We look for a maximum zone-centre phonon frequency without LO shift of 313 cm⁻¹, within 20 cm⁻¹, among 10 crystals that contain silicon. Each candidate gets its own SevenNet-0 calculation in SevenNet 0.13.0. The mean nearest-neighbour distance of every candidate has been calculated before. These values appear in the table.

```
candidate            mean nearest-neighbour distance (Å)
Si4GeSnC4 (P3m1)                                    1.97
TiNbSi3Ge (C2)                                      2.59
Ti2Co2SiGe (Pmn2_1)                                 2.41
Si5Ge6Sn (Pmm2)                                     2.44
Ni2Pt2SiGe3 (Pm)                                    2.42
ThOs2Si2 (I4/mmm)                                   2.58
SiGe8Sn (Cm)                                        2.49
Co2PdSi6 (P-3m1)                                    2.30
NiPd3Si8 (Pm-3m)                                    2.40
HfSi5C6 (P3m1)                                      1.91
```

We rely on a trend seen in crystals that contain silicon. There, the maximum zone-centre phonon frequency without LO shift is mostly lower when the mean nearest-neighbour distance is larger. The trend applies only to crystals that contain silicon.

1. For the first candidate, ThOs2Si2, the maximum zone-centre phonon frequency without LO shift is 342 cm⁻¹.
2. The result is above the target, so we pick a crystal with a larger mean nearest-neighbour distance. This is TiNbSi3Ge, with 2.59 Å. It yields 308 cm⁻¹.

The result matches the target within the tolerance. The search ends with this crystal after two runs.